At what biaxial strain in the (001) plane does HfNi2Si2 (I4/mmm) reach a density of 8.92 g/cm³, to within 0.02 g/cm³? I run PET-OMAD-S calculations in UPET to answer that. The available runs cover -2.4, -1.2, 0, +1.2 and +2.4 %, with nothing in between.

The first result, at 0 %, is 8.82 g/cm³. At this point the result is too low, and stretching a crystal usually lowers its density. That points to -1.2 %, and the run there gives 8.91 g/cm³. This meets the target 8.92 g/cm³ within the tolerance, so no further runs are needed.